Among 9 crystals with the rock-salt structure, which reaches a mean nearest-neighbour distance of 2.9188 Å to within 0.0300 Å? Calculations with the unnamed plane-wave code at the r2SCAN+D3(BJ)-ATM level, one crystal at a time, decide it. Known values of the mean atomic mass for the candidates:

```
candidate  mean atomic mass (u)
KF                           29
LaSe                        109
TaC                          96
SrO                          52
LaTe                        133
NaBr                         51
LiH                           4
SiSn                         73
LiCl                         21
```

Following earlier results for crystals with the rock-salt structure, in which a higher mean atomic mass mostly came with a larger mean nearest-neighbour distance, the choice is made accordingly. First up is LaTe: 3.2321 Å. Above the target, hence TaC next, whose mean atomic mass of 96 u is lower. Result: 2.2271 Å. A linear estimate from the last two results points to a mean atomic mass near 121 u, so we take LaSe (109 u), the nearest remaining, and get 3.0408 Å. The search ends without a match. The results so far and the search rule put the wanted mean atomic mass between 96 u and 109 u, and no untried candidate falls in that range. The closest result was that of LaSe, at 3.0408 Å.